# Screening of crystals that contain aluminium by volume per atom

The question addressed was which of 15 crystals that contain aluminium would have a volume per atom of 9.2 Å³ with a tolerance of 0.5 Å³. Calculations with PBE in VASP were performed on one candidate at a time. Values of the mean atomic mass, already known for every candidate, are given in the table below.

| candidate | structure | mean atomic mass (u) |
|---|---|---|
| AlIn2B2As | Immm | 58.9 |
| HfAl2N3 | P3m1 | 45.7 |
| AlGa2N3 | P3m1 | 34.7 |
| Sr2AlO | P4/mmm | 54.6 |
| Ti3Al4Ni | Im-3m | 38.8 |
| Al4Ir | P6/mmm | 60.0 |
| Al3BN2 | P-3m1 | 20.0 |
| AlB2As3 | P1 | 45.6 |
| NbAl2B3 | P6/mmm | 29.9 |
| AlSi2 | P-4m2 | 27.7 |
| AlAs5 | P-3m1 | 66.9 |
| ScAl4 | P6_3/mmc | 30.6 |
| AlB2P3 | I-4m2 | 23.6 |
| TiAl5 | P-6m2 | 30.5 |
| Al3SiSe | P3m1 | 37.6 |

Earlier work on crystals that contain aluminium had shown a general tendency for a higher mean atomic mass to accompany a larger volume per atom, and the search followed this tendency. The first calculation, for Al4Ir, yielded 22.1 Å³. To lower the result, a candidate with a lower mean atomic mass was selected, namely AlB2P3 (23.6 u). It gave 14.5 Å³. As the value exceeded the target, the next candidate was Al3BN2, whose mean atomic mass was lower at 20.0 u. The result was 9.3 Å³. This crystal matched the target of 9.2 Å³, and the search ended after three runs.